### Finding the strain along [001] under uniaxial stress at which TlBr (rock salt) reaches a target density

At which strain along [001] under uniaxial stress the density of TlBr (rock salt) comes to 6.75 g/cm³, within 0.01 g/cm³, is settled here by calculations with PET-OMAD-S in UPET. Within this work, runs are possible at -1.2, 0, +1.2 and +2.4 % and at no other settings.

The first run, at 0 %, gives 6.70 g/cm³.

It is known that stretching a crystal usually lowers its density. With the present value too low, the next run therefore uses −1.2 %, which yields 6.76 g/cm³. Here the tolerance is met, and the search stops after two runs in total.